A value of the biaxial strain in the (010) plane is looked for at which the mean nearest-neighbour distance of Cd4SiGeO8 (P2/m) lies within 0.0010 Å of 2.0003 Å. The calculations are done in VASP with HSE06. For this question, the settings at which runs can be carried out are 0, +0.8, +1.6 and +2.4 %, and no others.

At 0 %, the first run gives 1.9742 Å. The result obtained so far is too low. This can be corrected by using the fact that stretching a crystal usually moves its atoms apart. On that basis +1.6 % is chosen, giving 1.9924 Å. By a linear estimate through the last two points, about +2.29 % would be needed. The run is therefore made at +2.4 %, the nearest available setting, and gives 2.0007 Å. The result is close enough to the target, 2.0003 Å, and no further runs are needed. In total, three runs were made.